Matching a wanted band gap within crystals that contain nitrogen

Which of these 12 crystals that contain nitrogen comes to a band gap of 2.023 eV, within 0.200 eV? Each is calculated in turn with PBE0@PBE using GPAW 26.7.0. A relaxation with r2SCAN preceded these calculations and fixed the structures.

Each candidate's mean atomic mass is already available, as listed here.

```
candidate     structure  mean atomic mass (u)
ZnGe2SnN4            Cm                  48.2
SnH5CI3N2          Amm2                  45.4
AlIn3B2N6            Cm                  39.8
GaN         zinc blende                  41.9
Si3Ge2SnN8           C2                  32.9
Al2PN             P-4m2                  24.7
Zn4Si3GeN8          P-4                  33.2
AlIn5N6            P31m                  57.1
LaCN2Cl          P2_1/m                  42.9
CaMgHN           I4_1md                  19.8
Si3Ge3N8             Pm                  29.6
YGa5N6            P-3m1                  43.5
```

Previous work on crystals that contain nitrogen shows that their mean atomic masses and band gaps mostly move in opposite directions, which guides the selection.

The calculation for Si3Ge3N8, the first candidate, gives 5.620 eV. To lower the result, we choose AlIn5N6, whose mean atomic mass of 57.1 u is higher. The calculation gives 1.799 eV. Too low. The next candidate should have a lower mean atomic mass, so we take ZnGe2SnN4 (48.2 u). Its result is 1.487 eV. Contrary to the expectation from its mean atomic mass, ZnGe2SnN4 is further from the target. We continue with this in mind. Since the value falls short of the target, SnH5CI3N2 follows, with a lower mean atomic mass of 45.4 u. It yields 2.012 eV. The search ends with SnH5CI3N2: its value of 2.012 eV meets the target.